I looked for the biaxial strain in the (100) plane at which Ga3InN4 (Cm) has a density of 6.693 g/cm³, within 0.030 g/cm³. The runs used LDA in VASP. Keep in mind that the settings are limited to -3, -1.5, 0, +1.5 and +3 %.

First I tried 0 %. The result was 6.555 g/cm³.

We are too low at this point. It is known that stretching a crystal usually lowers its density. That points to -1.5 %, which gives 6.698 g/cm³.

This lies within the tolerance of the target. The search took two runs.